At which biaxial strain in the (001) plane does the volume per atom of Si4GeSnC4 (Imm2) come to 13.36 Å³, within 0.02 Å³? This is determined with GFN1-xTB in tblite. No settings other than -1, 0, +1 and +2 % were considered in the runs.

A first run at 0 % gives 13.23 Å³. The result is too low, and stretching a crystal usually gives it more volume. The next setting is therefore +1 %, for which 13.37 Å³ is obtained. This result lies within the tolerance, so no further runs are made. For exactly 13.36 Å³, interpolation between the runs suggests a setting of about +0.93 %.